Screening of crystals that contain hafnium for a given maximum zone-centre phonon frequency without LO shift

This search aims to identify, among 10 crystals that contain hafnium, one whose maximum zone-centre phonon frequency without LO shift equals 242 cm⁻¹ within 30 cm⁻¹. The maximum zone-centre phonon frequency without LO shift of each candidate is computed individually with LDA in the unnamed plane-wave code.

The candidates are listed below together with their mean atomic mass, which is known in advance.

```
candidate	structure	mean atomic mass (u)
Hf2InAg	P4mm	145
Hf2Zn	I4/mmm	141
ZrHfC	Pmn2_1	94
SrCaHf2O6	I-42m	58
ZrHfSe4	P-4m2	98
HfSnO4	F-43m	60
ZrHfO4	P-4m2	56
HfC	rock salt	95
HfSnPb2O6	C2/m	81
Ba3HfO5	I4/mcm	74
```

The choice of the next candidate is guided by earlier results for crystals that contain hafnium, in which a higher mean atomic mass is mostly accompanied by a lower maximum zone-centre phonon frequency without LO shift. The first candidate is ZrHfO4, with a calculated maximum zone-centre phonon frequency without LO shift of 666 cm⁻¹. The result lies above the target. Moving to a higher mean atomic mass, the next candidate is ZrHfSe4 (98 u), which gives 235 cm⁻¹. This satisfies the tolerance, so the crystal is the one sought. The search required two runs in total.